Finding the strain along [001] under uniaxial stress that gives Ga2SbAs (P-4m2) a chosen volume per atom

The task is to find the strain along [001] under uniaxial stress at which Ga2SbAs (P-4m2) has a volume per atom of 25.550 Å³, within 0.009 Å³, using PBEsol in VASP. The choice is limited to -1, -0.5, 0, +0.5 and +1 %, since runs are possible only there.

A first run at 0 % yields 25.599 Å³.

So far the result is too high, and stretching a crystal usually gives it more volume. The search therefore continues with -0.5 %, giving 25.549 Å³.

That lies close enough to the target of 25.550 Å³, and the search stops here.